**Adjusting the biaxial strain in the (010) plane to reach a target density in Ni3Mo (Pmmn)**

I looked for the biaxial strain in the (010) plane at which Ni3Mo (Pmmn) has a density of 9.564 g/cm³, allowing 0.030 g/cm³ either way, using HSE06 in the unnamed plane-wave code. Only the settings -2.4, -1.2, 0, +1.2 and +2.4 % can be run, and no values in between.

The first run, at 0 %, gave 9.883 g/cm³.

With the result too high, I relied on the fact that stretching a crystal usually lowers its density. That points towards +2.4 %, which gave 9.578 g/cm³. As this is within the tolerance, no further runs were needed. The search took two runs in total.